Finding the biaxial strain in its plane that gives CdI2 (single layer) a set ionisation energy

We sought the biaxial strain in its plane at which the ionisation energy of CdI2 (single layer) reached 6.427 eV to within 0.009 eV, using PBE+D3 calculations in GPAW. Runs were possible only at -0.8, 0, +0.8 and +1.6 %.

The first run, at 0 %, gave 6.314 eV. As the value was too low and the direction unclear, we made a second run at +0.8 %. The result was 6.373 eV. Following a straight line through the previous two runs to about +1.53 %, we ran at the nearest setting, +1.6 %, and obtained 6.425 eV. The value was within the tolerance, which ended the search.

All runs are collected in the following table in the order they were carried out.

```
strain (%)  ionisation energy (eV)
0                            6.314
0.8                          6.373
1.6                          6.425
```